Screening films with (100) faces by ionisation energy

Among 10 films with (100) faces, we want the one that reaches an ionisation energy of 3.06 eV, within 0.10 eV. We compute the ionisation energy with PBE in SIESTA, one crystal after another.

From earlier calculations we already have the band gap of each candidate, and we put them in a table.

| candidate | crystal structure | film | band gap (eV) |
|---|---|---|---|
| Al2GaAs3(100) | I-4m2 | 4.0 Å | 1.874 |
| AlGaO3(100) | C2/m | 11.9 Å | 2.986 |
| Al2SbAs(100) | P-4m2 | 10.6 Å | 0.485 |
| GaInO3(100) | C2/m | 19.4 Å | 1.433 |
| Sr2ZrSnO6(100) | I4/m | 11.6 Å | 2.707 |
| Ga2Te5(100) | I4/m | 7.9 Å | 1.169 |
| Sc5InN6(100) | C2/m | 14.4 Å | 0.199 |
| GeO2(100) | P4_12_12 | 10.0 Å | 2.756 |
| LiAg3Cl4(100) | C2/m | 6.4 Å | 2.214 |
| Hf2Ti2SeO7(100) | – | 8 Å, Se at the surface | 2.568 |

For films with (100) faces, earlier results tell us something useful: when the band gap is larger, the ionisation energy is mostly higher too. So we let the band gap steer the search.

First up is GeO2(100). It comes out at 8.14 eV.

That is too high, so we pick a crystal with a smaller band gap: Sc5InN6(100), at 0.199 eV, which gives 3.10 eV.

That is the one we want, so we stop the search after two runs.